Reaching a chosen band gap in Zn2TeSe (P3m1) by adjusting the pressure

We determine the pressure at which the band gap of Zn2TeSe (P3m1) reaches 0.502 eV within 0.010 eV, using PBEsol calculations in GPAW. Runs are available at 0, 2, 4, 6 and 8 GPa and at no intermediate values.

We start at 4 GPa and obtain 0.610 eV. The value exceeds the target. Since a single run gives no direction, we try 0 GPa next, obtaining 0.498 eV. Agreement with the target of 0.502 eV is within the tolerance, which concludes the search after two runs.